Which of 12 crystals of three elements has a maximum atomic spin moment of 2.337 μB, within 0.200 μB? We calculate the maximum atomic spin moment for one candidate at a time with PBEsol in VASP 6.6.1.

From earlier calculations, the volume per atom of every candidate is already known:

| candidate | structure | volume per atom (Å³) |
|---|---|---|
| TbMgPb | half-Heusler | 27.9 |
| MnBeN2 | P6_3/mmc | 7.0 |
| BaMnPd2 | P4/mmm | 20.1 |
| MnCr3Se4 | P2/m | 16.5 |
| DyNiSb | half-Heusler | 20.6 |
| K2OsBr6 | Fm-3m | 29.5 |
| Fe9PtSn2 | Cmmm | 12.8 |
| Mn2PdRu | P4/mmm | 13.4 |
| Ti3NbO8 | P-4m2 | 9.9 |
| GdY2N3 | P-3m1 | 14.5 |
| Zr2VN | P6_3/mmc | 15.5 |
| FeMoSi2 | P2_1 | 12.6 |

Earlier results for crystals of three elements show that those with a larger volume per atom mostly have a larger maximum atomic spin moment. This guides the choice of the next candidate.

First, we calculate Mn2PdRu and obtain 3.321 μB. The result lies above the target. We move to a smaller volume per atom and take FeMoSi2 (12.6 Å³), which yields 0.259 μB. Since the value is too low, the next choice is Fe9PtSn2, with a larger volume per atom of 12.8 Å³. The calculation returns 2.368 μB. This meets the target of 2.337 μB, and the search stops after three runs.